**Selecting one of the crystals that contain potassium by its minimum direct gap**

The search covers 12 crystals that contain potassium. The goal is a minimum direct gap of 2.8 eV, within 0.1 eV. Each candidate is calculated in turn with mBJ in VASP 6.6.1. Before these calculations, all crystal structures had been relaxed with PBE. The mean atomic mass of each candidate is listed below. These values are already known.

```
candidate         structure  mean atomic mass (u)
KLiTe                P4/nmm                 57.88
K2TaNbO6              Fm-3m                 44.80
KFeTe2                 C2/c                 87.54
KLi2AuO2               I4mm                 46.99
KZr2BiO6             P4/mmm                 52.65
KNbO3      cubic perovskite                 36.00
KBiO2                  R-3m                 70.02
KScTi2O6               Pmm2                 27.58
KHf2AlS5O              Amm2                 59.94
K2CuSb                 Cmcm                 65.88
KYF4                   R-3m                 34.00
K2LiSb                 Cmcm                 51.72
```

Earlier results on crystals that contain potassium give a trend. Where the mean atomic mass is higher, the minimum direct gap is mostly smaller. The choice of candidate follows it.

First comes KYF4, with a minimum direct gap of 9.2 eV. The result lies above the target. Next is KFeTe2, with a higher mean atomic mass of 87.54 u. It gives 0.8 eV. A linear estimate from the last two results gives a mean atomic mass of about 74.79 u. The nearest remaining candidate is KBiO2, with 70.02 u. Its result is 2.8 eV. This crystal matches the target. The search ends after three runs.